Finding a crystal of a chosen formation energy among crystals of space group C222

Target: a formation energy of -0.44 eV/atom, within 0.02 eV/atom, among 9 crystals of space group C222. Each candidate is calculated in turn with PET-OMat-S in UPET.

Known mean nearest-neighbour distance of the candidates, from previous calculations:

| candidate | mean nearest-neighbour distance (Å) |
|---|---|
| Zn3Te2Se | 2.62 |
| Fe2SeS | 2.21 |
| Ti2NbGe6 | 2.67 |
| CdAuSn8 | 2.94 |
| Cr2MoSn6 | 2.92 |
| TiVSi3Ge | 2.53 |
| PdPtSn8 | 2.83 |
| ZnCoSn8 | 2.73 |
| Al4GaInAs6 | 2.50 |

Previous results for crystals of space group C222 indicate that a larger mean nearest-neighbour distance mostly comes with a higher formation energy. Candidates were chosen with this in mind.

1. For CdAuSn8, taken first, the formation energy is 0.00 eV/atom.
2. To bring the result down, TiVSi3Ge is calculated next, with a smaller mean nearest-neighbour distance of 2.53 Å. It gives -0.44 eV/atom.

This crystal matches the target, so the search is stopped. Total: two runs.